## Target lattice parameter c of Zn5CdO6 (P3m1): scan over share of O replaced by S

The question was at which share of O replaced by S the lattice parameter c of Zn5CdO6 (P3m1) would come to 18.745 Å, with a tolerance of 0.100 Å. Calculations with LDA in the unnamed code were used to answer it. The available settings were 0, 33.3, 50, 83.3 and 100 %, and no runs were made at other values.

A first run was made at 33.3 %. It gave 16.864 Å. The value was below the target. Since a single run gave no direction, we tried 83.3 % next, which gave 18.284 Å. Drawing a straight line through the last two results gave about 100 % for the target. The run at 100 %, the nearest possible setting, gave 18.788 Å. This met the requirement, and no further runs were made.